I want to know at which pressure the lattice parameter a of NaLaTi2O6 (I-42m) reaches 5.383 Å, within 0.004 Å. I answer this with PBEsol calculations in VASP. The available runs cover 0, 2, 4 and 8 GPa and nothing in between.

At 0 GPa the result is 5.405 Å. With the value too high, I used what is known from physics: pressure usually shortens the lattice parameters. That pointed me to 2 GPa, and the run gave 5.384 Å. That is close enough, so no further runs were needed.